**Which of the crystals of space group Pm has the wanted effective electron mass**

Question: which of 9 crystals of space group Pm has an effective electron mass of 0.129 mₑ, within 0.020 mₑ? Effective electron mass was calculated one candidate at a time with PBE in ABINIT 10.8.3. The band gap of each candidate is known from earlier calculations:

```
candidate     band gap (eV)
Ga2BP3                  0.7
AlGa3In4N8              0.4
SiGeSn2O8               1.2
Li2Al2Se3S              1.0
Li8Ge2SO7               2.9
Zr2Si2GeSnN8            1.8
Ge3Sn3N8                0.6
Al2GaBN4                3.2
AlGaBP3                 0.9
```

Earlier results for crystals of space group Pm show that those with a larger band gap mostly have a larger effective electron mass. That guides the choice here.

The first run, for Ga2BP3, gives 0.310 mₑ.

Too high, so next a crystal with a smaller band gap: AlGa3In4N8 (0.4 eV), which gives 0.074 mₑ.

Linear estimate from the last two points: band gap about 0.5 eV. Nearest candidate left: Ge3Sn3N8 at 0.6 eV. Result: 0.142 mₑ.

That is close enough to 0.129 mₑ to be within the tolerance, so this crystal is the one sought.